A scan over the biaxial strain in the (100) plane to reach a wanted band gap for Ga3InSe4 (Cm)

The question here is at which biaxial strain in the (100) plane the band gap of Ga3InSe4 (Cm) reaches 1.344 eV, within 0.040 eV. We answer it with r2SCAN+D3(BJ) calculations in GPAW 26.7.0. Runs can be done at -1.6, -0.8, 0, +0.8 and +1.6 %, but not at any setting in between or beyond.

Our starting point is 0 %, which gives 1.175 eV.
Since the result is too low and the direction is not yet known, we make a second run at -1.6 %. The result is 1.551 eV.
Drawing a straight line through the last two points puts the target near -0.72 %, so we run at -0.8 %, the closest setting available, and get 1.371 eV.
This result is close enough, so no further runs are needed.